This protocol describes a search for the pressure at which the lattice parameter b of Al7As2P3N2 (Cm) equals 3.631 Å within 0.003 Å. All runs use PBEsol in VASP. For this question, only the settings 0, 1.5, 3 and 6 GPa are open to us in the runs.

The first run, at 0 GPa, gives 3.690 Å. Known from physics: pressure usually shortens the lattice parameters. With the current value too high, the search moves to 3 GPa and obtains 3.657 Å. A straight line through the two latest points gives about 5.4 GPa. We run the nearest available setting, 6 GPa, and get 3.630 Å. This lies within the tolerance around the target of 3.631 Å, so the search ends after three runs.

The table that follows records each run in turn, in the order of execution.

```
pressure (GPa),b (Å)
0,3.690
3,3.657
6,3.630
```